# Using biaxial strain in the (001) plane to adjust the minimum direct gap of Pb5Te4S (I4/mmm)

The question is this. At which biaxial strain in the (001) plane does the minimum direct gap of Pb5Te4S (I4/mmm) reach 0.63 eV, within 0.01 eV? We answer it with calculations using r2SCAN in VASP 6.6.1. The crystal structures were relaxed beforehand with PBEsol, a different method from the one used for these values. The choice is restricted. Runs are possible at -1, 0, +1 and +2 %, and not at values in between.

We start at 0 %. The result is 0.56 eV. Too low. Since one run gives no direction, the next run is at -1 %, and it yields 0.48 eV. Following the straight line through the last two runs leads to about +0.9 %. So the next run is at +1 %, which yields 0.63 eV. That value is near enough to the target, so we stop after three runs.